### Screening crystals that contain nitrogen by effective hole mass

Which of 12 crystals that contain nitrogen comes to an effective hole mass of 0.21 mₑ, within 0.03 mₑ, is found by calculating the candidates one after another with rev-vdW-DF2 in CP2K 2026.2. The atomic positions and cell shapes come from an earlier relaxation with PBE, a different method from the one used for the values themselves. For each of the candidates, the band gap is known from previous calculations:

```
candidate    structure  band gap (eV)
Y2InN3            C2/m           1.57
YAl5N6            C2/m           1.81
ZnGeN2          Pna2_1           1.70
Y4Sc2AlInN8         P1           0.96
ZnSiN2          Pna2_1           3.16
Al3GaAs3N           Cm           0.55
HfSi5N8             Pm           2.80
Y2AlBN4             Cm           1.76
ScBN2             P3m1           2.03
Sc3Al4InN8        R-3m           1.41
AlGa2BN4            Cm           2.64
ZrSi5N8             Pm           2.52
```

The choice of candidates is guided by what earlier results show for crystals that contain nitrogen: a larger band gap usually comes with a larger effective hole mass. We start with Y2InN3. Its effective hole mass is 0.83 mₑ. The result is above the target. Turning to a crystal with a smaller band gap, we pick Al3GaAs3N (0.55 eV) and get 0.22 mₑ. This result is within the tolerance, and so this crystal is the answer to the search.